We search 13 films that contain tellurium for an ionisation energy of 5.55 eV. The tolerance is 0.04 eV. Candidates are calculated one at a time with LDA in GPAW. The atomic positions and cells had already been relaxed with PBEsol. For each candidate, earlier calculations provide the band gap. These values are collected below.

```
candidate,crystal structure,film,band gap (eV)
MgCdTeS(11-20),P3m1,8.6 Å,1.8
MgZn2CdTe4(010),Cm,11.0 Å,1.7
Sn2TeS(010),Cm,4.3 Å,1.1
ZnCdTe2(11-20),R3m,8.9 Å,1.6
Cd2HgTe2Se(11-20),P3m1,4.5 Å,1.6
Ge2SnPb3Te6(110),–,"10 Å, Ge at the surface",0.4
AgBiTeO(100),P4/nmm,8.1 Å,0.2
Hg5Te3Se2(110),–,"12 Å, Se at the surface",0.2
BaCaTe2(110),–,"10 Å, Ca at the surface",1.5
ZnTe(11-20),wurtzite,10.7 Å,1.8
GeSnTe2(010),Cm,8.6 Å,0.6
Cd3TeSe2(11-20),P3m1,8.8 Å,1.2
AlAuTe2(11-20),P3m1,6.6 Å,0.5
```

Earlier results for films that contain tellurium show a trend. Those with a larger band gap mostly have a higher ionisation energy. We use this to guide the choice.

We calculate GeSnTe2(010) first. Its ionisation energy is 4.62 eV. Too low. The next choice is MgCdTeS(11-20), whose band gap is larger, at 1.8 eV. Its result is 6.03 eV. The linear estimate from the last two results is a band gap of about 1.4 eV. Among the remaining candidates, BaCaTe2(110) is nearest, with 1.5 eV. The result is 4.83 eV. Drawing a straight line through the last two results gives about 1.7 eV for the band gap. Of those left, MgZn2CdTe4(010) (1.7 eV) is nearest: 5.53 eV. This is the crystal we wanted. No further candidates are needed.